At which strain along [1-100] under uniaxial stress does Al2CS (R-3m) reach a volume per atom of 12.40 Å³, within 0.01 Å³? This is determined by calculations with PBE in SIESTA 5.4.2. Runs exist for -1, -0.5, 0, +0.5 and +1 % only. Other settings are not covered.

Starting value: 12.36 Å³ at 0 %. +0.5 % is chosen next. The value so far is too low, and stretching a crystal usually gives it more volume. The run with +0.5 % gives 12.40 Å³. This value meets the target within the tolerance, and the search is finished after two runs.